Which pressure gives K6CrIrF12 (R-3m) a density of 3.787 g/cm³, within 0.030 g/cm³? Runs with PBE in VASP 6.6.1 settle this. Restrict the search to 0, 2, 4 and 8 GPa, since these are the only settings at which runs can be carried out.

At 0 GPa the result is 3.275 g/cm³.

The value so far is too low. Since pressure raises the density, the next setting to try is 4 GPa, which gives 3.566 g/cm³.

Linearly, the target would lie at about 7.0 GPa. The closest setting available is 8 GPa. It gives 3.785 g/cm³.

The target of 3.787 g/cm³ is met at 8 GPa (3.785 g/cm³), after three runs.